**Search over biaxial strain in the (001) plane for the volume per atom of Zr2HfAl3Ni3 (Amm2)**

Target for Zr2HfAl3Ni3 (Amm2): volume per atom of 16.10 Å³, tolerance 0.02 Å³. The setting varied is biaxial strain in the (001) plane. Calculations use MACE-MPA-0 in MACE 0.3.16. We can compute at 0, +0.75, +1.5 and +2.25 %, and at no setting in between.

Starting at 0 %: 15.90 Å³.

As stretching a crystal usually gives it more volume, a value that is too low calls for a step toward +0.75 %. That run gives 16.03 Å³.

Drawing a line through the last two results gives about +1.15 %. At +1.5 % the result is 16.15 Å³.

The target of 16.10 Å³ is bracketed by the neighbouring settings +0.75 % and +1.5 %, yet both results miss the tolerance. The nearer one is +1.5 %, giving 16.15 Å³. A straight line between them reaches 16.10 Å³ at about +1.19 %. No available setting meets the target.